The task is to find the biaxial strain in the (0001) plane at which CoNi2TeO6 (R3) has a volume per atom of 10.60 Å³, to within 0.02 Å³. The volume per atom is calculated with PBE in VASP. Keep in mind that the crystal can be computed at -1.5, 0, +1.5 and +3 % only.

The search begins with a run at 0 %, which gives 10.76 Å³. It is known that stretching a crystal usually gives it more volume. Since the value so far is too high, this points the search toward -1.5 %, and that setting gives 10.60 Å³. That result is close enough to 10.60 Å³, and the search stops after two runs.